At which biaxial strain in the (001) plane does the band gap of K3TeF (Pm-3m) reach 3.131 eV, within 0.020 eV? HSE06@PBE calculations in GPAW answer this. We take the crystal structures from an earlier relaxation with PBEsol. The set of possible settings consists of -2.4, -1.2, 0, +1.2 and +2.4 % and nothing in between.

A first run at 0 % returns 3.388 eV. That is too high, and one run does not show which way to go, so we try +1.2 %. It gives 3.254 eV.

The linear estimate from the last two runs points to about +2.3 %. We run at +2.4 %, the closest available setting, and obtain 3.117 eV. This matches the target 3.131 eV within the tolerance, so no further run is needed. The search uses three runs.

All runs from the steps above appear below, in the order of calculation.

| strain (%) | band gap (eV) |
|---|---|
| 0 | 3.388 |
| 1.2 | 3.254 |
| 2.4 | 3.117 |